We determine, with PBE calculations in the unnamed plane-wave code, the thickness of a film with (001) faces that brings the work function of Al2Cu2Pt (C2/m) to 3.784 eV within 0.003 eV. The available settings are limited to 4.5, 8.9, 13.4 and 17.8 Å.

At 8.9 Å, the first run yields 3.802 eV. This exceeds the target. A second run at 13.4 Å is needed to find the direction, and it gives 3.791 eV.

The last step went in the right direction but not far enough, so the next run is at 17.8 Å. It gives 3.784 eV. The target value 3.784 eV is reached within the tolerance, which ends the search.